### Search over thickness of a film with (10-10) faces for a target mean nearest-neighbour distance in Na2Pt (P6_3/mmc)

The question is at which thickness of a film with (10-10) faces the mean nearest-neighbour distance of Na2Pt (P6_3/mmc) reaches 2.7948 Å, within 0.0030 Å. Calculations with PET-OMat-S in UPET answer it. Runs are available only at 4.2, 8.5, 12.7 and 16.9 Å.

Run one is at 12.7 Å and gives 2.8027 Å. This is too high. One run does not show which way to go, so a second run is made at 4.2 Å. It gives 2.7558 Å.

The results at 4.2 Å and 12.7 Å bracket the target. So 8.5 Å, which lies between them, is next. It gives 2.7940 Å. No further runs are needed. The tolerance is met.